**Target mean nearest-neighbour distance of AgBr (rock salt): search over share of Ag replaced by Cu**

At which share of Ag replaced by Cu does the mean nearest-neighbour distance of AgBr (rock salt) reach 2.678 Å, within 0.010 Å? This is determined by calculations with r2SCAN in GPAW. No settings other than 0, 25, 50, 75 and 100 % were considered in the calculations.

The search is started at 25 %, where 2.855 Å is obtained. This is too high, and the direction cannot be told from one run, so a second run is made at 0 %, giving 2.897 Å. The last step went the wrong way, so 75 %, on the other side, is taken next. It gives 2.750 Å. The last step was in the right direction but insufficient, so the search is continued at 100 %, where 2.683 Å is obtained. This value lies within the tolerance, so the search was concluded after four runs.